Matching a wanted shear modulus among crystals that contain boron

We look among 13 crystals that contain boron for a shear modulus of 41.0 GPa, within 5.0 GPa. The shear modulus is computed for a single candidate at a time, using PET-OMat-S in UPET.

The formation energy of every candidate is already known from earlier calculations. Here they are.

```
candidate,structure,formation energy (eV/atom)
B6PN5,R3,-0.777
Al4BSb2As3,R3m,-0.046
MnFe3B4,Pm,-0.404
InBAsP,R3m,0.122
InB2AsP2,I-4m2,0.033
Al2GaB3As6,Cm,-0.048
VSnBC,P3m1,0.245
Mg2MoB6,P6/mmm,-0.219
TiTaVB3,Imm2,-0.481
FeCoB2,Imma,-0.357
LaGdB8C4,I4/mmm,0.002
B3SbAsP,Imm2,0.083
B4SbAsP2,R3m,-0.005
```

Among crystals that contain boron, a higher formation energy mostly goes with a lower shear modulus, according to earlier results. The search uses this to pick the next candidate.

We start with Al2GaB3As6. The result is 60.9 GPa. That is too high. So the next crystal should have a higher formation energy. We pick InB2AsP2, with 0.033 eV/atom. It gives 64.8 GPa. The rule of thumb fails for InB2AsP2. Its result lies further off. Clearly the formation energy is not the only factor, so the search goes on. To bring the value down, we need a higher formation energy. InBAsP has 0.122 eV/atom and gives 41.9 GPa. This is the crystal the search was looking for.